Which of 9 sheets that contain boron has an ionisation energy of 5.7 eV, within 0.1 eV? The search answers this by calculating one candidate at a time with PBEsol in Quantum ESPRESSO 7.5. Previous calculations provide the band gap of all candidates. The table below lists them.

```
candidate  band gap (eV)
BP                  0.87
BSb                 0.33
AlB3N4              4.16
B3PN2               2.00
MgB2H8              5.35
AlBAs2              1.42
B3P2N               0.85
Al2BN3              3.31
BAs                 0.75
```

For sheets that contain boron, earlier results link band gap and ionisation energy. A higher value of one mostly comes with a higher value of the other. The choice of candidates follows this.

1. The first candidate is AlBAs2. Its ionisation energy comes out as 5.2 eV.
2. The result is too low. So the search turns to a larger band gap. The choice is B3PN2, at 2.00 eV. Its result is 4.7 eV.
3. For B3PN2, the value went the wrong way. The band gap alone does not decide the outcome. The search continues. Since the value falls short of the target, the next candidate should have a larger band gap. The choice falls on Al2BN3 (3.31 eV), which gives 5.4 eV.
4. A linear estimate from the last two results gives a band gap of about 3.87 eV. The closest remaining candidate is AlB3N4, with 4.16 eV. Its result is 5.7 eV.

The target of 5.7 eV is reached within the tolerance. This crystal is the answer, found after four runs.